**Pressure needed for a target mean nearest-neighbour distance in Si7GeC6 (R3m)**

At which pressure does Si7GeC6 (R3m) have a mean nearest-neighbour distance of 1.9102 Å, within 0.0010 Å? To be answered by rev-vdW-DF2 calculations in CP2K. Runs are available only at 0, 1.5, 3 and 6 GPa.

Start at 0 GPa. Result: 1.9319 Å. Value so far is too high. Since pressure usually brings the atoms closer together, the next setting is 1.5 GPa, which gives 1.9261 Å. From a linear fit to the last two runs, target near 5.6 GPa. Closest setting 6 GPa gives 1.9107 Å. The result is close enough to 1.9102 Å. Search ends.